### Search among crystals that contain beryllium for a given maximum atomic spin moment

Calculations with PBE+U in VASP, one candidate at a time, look for a maximum atomic spin moment of 2.10 μB within 0.20 μB among 10 crystals that contain beryllium.

The volume per atom of the candidates, from earlier calculations:

| candidate | structure | volume per atom (Å³) |
|---|---|---|
| KMnBe3F9 | P-6c2 | 14.1 |
| CrBe2O4 | Pbam | 9.4 |
| GdBe6AlAu3 | R-3c | 14.6 |
| V2MnBe2O6 | Pnnm | 10.0 |
| NaMnBe3F9 | P-6c2 | 12.9 |
| Cr2BeO4 | Pnma | 9.5 |
| BeFe5O8 | F-43m | 10.2 |
| Li2CrBeO4 | C222_1 | 10.1 |
| Gd2BeGe3 | Fmmm | 19.8 |
| KMnBeF6 | P2_1/m | 13.2 |

Earlier results for crystals that contain beryllium show that a larger volume per atom mostly goes with a larger maximum atomic spin moment. This guides the choice of candidates.

1. First candidate: NaMnBe3F9, 4.70 μB.
2. Above the target, so a smaller volume per atom is tried next. CrBe2O4, at 9.4 Å³, gives 2.08 μB.

This crystal is the one looked for, and the search ends here.